Using VASP 6.6.1 with PBEsol, runs for Zr2HfN3 (P-3m1) at different values of strain along [11-20] under uniaxial stress are made until the volume per atom comes within 0.010 Å³ of 11.709 Å³. Only -2.4, -1.2, 0, +1.2 and +2.4 % are available as settings for the runs.

First run at -2.4 %: 11.537 Å³. With the value too low and the fact that stretching a crystal usually gives it more volume, 0 % is the next setting to run. It yields 11.652 Å³. The target should fall at about +1.2 %, going by a straight line through the last two runs. +1.2 % is the nearest available choice and gives 11.713 Å³. Close enough to 11.709 Å³. Done after three runs.